### Which of the crystals that contain zinc has the wanted Debye temperature

One of 15 crystals that contain zinc is to be found whose Debye temperature is 160.75 K, to within 20.00 K. MACE-MPA-0 calculations in MACE treat one candidate at a time.

For all candidates, the mean atomic mass is already available:

| candidate | mean atomic mass (u) |
|---|---|
| Li2ZnO2 (P2_1/c) | 22.3 |
| MgZn6CdO8 (Cm) | 41.1 |
| ZnPb2Se2S (Cm) | 111.6 |
| ZnNi3 (Cu3Au type) | 60.4 |
| Zn4TeSe2O (P-42m) | 70.4 |
| ZnCl2 (I-42d) | 45.4 |
| Ti2ZnCdO6 (R3) | 37.0 |
| MgZnGa4O8 (F-43m) | 35.5 |
| ZnCd3SeS3 (Amm2) | 72.2 |
| Zn2AlPN4 (I-4) | 30.6 |
| LiZnGe (P6_3mc) | 48.3 |
| ZrZnCu2Se4 (I-42m) | 74.9 |
| ZnCdSiO4 (Imma) | 38.6 |
| ZnCo3C (Pm-3m) | 50.8 |
| Mn2ZnNi4Ge (C2/m) | 60.3 |

Guide: among crystals that contain zinc, earlier results link a higher mean atomic mass with a lower Debye temperature in most cases.

LiZnGe is calculated first and gives 244.16 K.

To lower the result, the next crystal has a higher mean atomic mass: Mn2ZnNi4Ge, 60.3 u, giving 382.44 K.

Against the rule of thumb, the result for Mn2ZnNi4Ge lies further from the target. Mean atomic mass alone does not decide the outcome, and the search goes on. Since the value is too high, the next candidate has a higher mean atomic mass: ZrZnCu2Se4, with 74.9 u. Result: 159.15 K.

This is the crystal sought, and the search stops here after three runs.